# Adjustment of share of S replaced by Se to reach a specified density for SiS2 (CdI2 type)

A target density of 4.62 g/cm³ for SiS2 (CdI2 type), within 0.08 g/cm³, is approached by varying the share of S replaced by Se, with each run computed using rVV10 in the unnamed code. The accessible settings were limited to 0, 25, 50, 87.5 and 100 %, and no intermediate values were considered.

A value of 4.41 g/cm³ results from the initial calculation at 87.5 %. The result is too low. Since a single run does not indicate which direction to take, a further calculation at 25 % is made, yielding 3.26 g/cm³.

A linear estimate from the last two runs places the target near 99 %, so the closest available setting, 100 %, is used next and yields 4.62 g/cm³. With this value, the target of 4.62 g/cm³ is reached within the tolerance after three runs, and the search was stopped.